The question is at which share of S replaced by Se the band gap of Li2SO4 (P2_1/c) reaches 4.18 eV, within 0.02 eV. Calculations with PBEsol in the unnamed plane-wave code provide the answer. Only the settings 0, 25, 50, 75 and 100 % can be examined, as the runs are restricted to these values.

At 50 %, the initial run yields 4.39 eV. Since the value exceeds the target and one run gives no indication of direction, the next calculation is placed at 75 %, yielding 4.23 eV.

The previous step fell short of the target, so the setting was taken further, to 100 %, where the value is 4.19 eV. That result falls within the tolerance, which brought the search to an end.